### Searching crystals of four elements for a crystal with the effective hole mass I need

Among 9 crystals of four elements, I looked for one with an effective hole mass of 2.19 mₑ (within 0.03 mₑ), calculating the candidates one after another with MGGAC in VASP. The geometries used here come from an earlier relaxation with PBEsol. The candidates and their band gaps, as obtained in earlier calculations, are as follows:

| candidate | structure | band gap (eV) |
|---|---|---|
| AlInAu2S4 | P222_1 | 1.338 |
| Mg2ZnHgTe4 | Cm | 2.112 |
| NbAu3Te3Se | R3m | 1.166 |
| NbAg3Te3Se | R3m | 1.215 |
| BaSrSnO4 | Cmc2_1 | 3.982 |
| Li3NbTe3Se | R3m | 2.007 |
| NbCu3Te3Se | R3m | 1.123 |
| GaInAu2S4 | P222_1 | 0.499 |
| Mg2ZnPbTe4 | Cm | 1.726 |

The choice of candidates is guided by earlier results for crystals of four elements, in which a larger band gap has mostly gone together with a larger effective hole mass.

First up is Mg2ZnPbTe4, with a result of 0.58 mₑ. As the result lies below the target, the search continues with BaSrSnO4, where the band gap is larger at 3.982 eV, and obtains 2.17 mₑ. This is the one we were after, which ends the search after two runs.